Which of 13 crystals that contain silicon has a reflectance at 589 nm of 27.66 % within 2.00 %? The reflectance at 589 nm is calculated with r2SCAN in VASP, one candidate at a time.

The table lists the band gap of each candidate from previous calculations.

```
candidate           structure  band gap (eV)
W2Si                    P-31m            0.0
Nb5Si3               P6_3/mcm            0.0
SrSiO3       cubic perovskite            3.7
Cd2Si            antifluorite            0.0
FeRuSi4                P4/mmm            0.0
SiO2                   P3_221            6.6
SiC               zinc blende            1.7
Ca12SiSn3O4             Im-3m            0.2
SiSn6O8                 F-43m            1.7
Mg7CdSi4                P-43m            0.0
MoSi2                  P6_222            0.2
Fe4Co2SiGe             Pmn2_1            0.0
CaAg2SiS4                I222            0.9
```

Since earlier results for crystals that contain silicon show that a larger band gap mostly goes with a lower reflectance at 589 nm, the choice follows this trend.

1. For the first candidate, Fe4Co2SiGe, the reflectance at 589 nm is 60.94 %.
2. Too high. The next candidate has a larger band gap: SrSiO3, at 3.7 eV, gives 10.00 %.
3. Since the result is too low, we turn to a smaller band gap and take SiC (1.7 eV). It gives 20.16 %.
4. A smaller band gap should raise the result, so CaAg2SiS4 (0.9 eV) is calculated next, giving 21.54 %.
5. Being too low, the result calls for a smaller band gap. Ca12SiSn3O4, with 0.2 eV, gives 28.18 %.

This result is within tolerance of the target, so this is the crystal sought.